Which biaxial strain in the (10-10) plane gives La2SeO2 (P-3m1) the wanted mean nearest-neighbour distance

The question for La2SeO2 (P-3m1) is which biaxial strain in the (10-10) plane gives a mean nearest-neighbour distance of 2.541 Å within 0.001 Å. Runs with r2SCAN in VASP 6.6.1 settle it. Calculations can be done at -0.5, 0, +0.5 and +1 % only, which sets the resolution of the answer.

A first run at +1 % yields 2.561 Å.

So far the result is too high. It is known that stretching a crystal usually moves its atoms apart. This points to +0.5 % as the next setting, which yields 2.555 Å.

Drawing a straight line through the last two points gives about −0.67 %. The nearest setting we can use, −0.5 %, yields 2.541 Å.

This is within the tolerance, so the search stops here.

The runs from this report are summarised below in the order they were made.

| strain (%) | mean nearest-neighbour distance (Å) |
|---|---|
| 1 | 2.561 |
| 0.5 | 2.555 |
| −0.5 | 2.541 |